## Determination of the thickness of a film with (110) faces at which CoSi (CsCl type) attains a target maximum atomic spin moment

The thickness of a film with (110) faces at which the maximum atomic spin moment of CoSi (CsCl type) reaches 0.97 μB, within 0.01 μB, was sought by calculations at the r2SCAN level with the unnamed code. Prior to these calculations, the structures were relaxed with PBE. The accessible settings are restricted to 5.9, 9.8, 13.8 and 17.7 Å, and no runs are possible at any other value.

Initially, 5.9 Å was used, and 0.80 μB was obtained.

A value below the target was obtained in the first run, which used a setting at one end of the range. The search is therefore continued on the one remaining side, with 9.8 Å. The result is 0.88 μB.

The previous change proved too small. Proceeding in the same direction, a run at 17.7 Å was carried out and yielded 0.97 μB.

The target of 0.97 μB is thus met within the tolerance, and the search is ended after three runs.